The task is to determine the pressure that brings the lattice parameter a of BaSi (Cmcm) to 4.9952 Å ± 0.0030 Å, by calculations with PBE in GPAW 26.7.0. The accessible settings are limited to 0, 0.5, 1 and 1.5 GPa.

The first run, at 0 GPa, gives 5.0528 Å.

It is established that pressure usually shortens the lattice parameters. With the value so far too high, the search continues at 0.5 GPa. The result is 5.0342 Å.

A straight line through the last two runs reaches the target at about 1.55 GPa. The nearest available setting is 1.5 GPa, which gives 4.9964 Å.

With the target at 4.9952 Å, the result falls within the tolerance. The search therefore stops.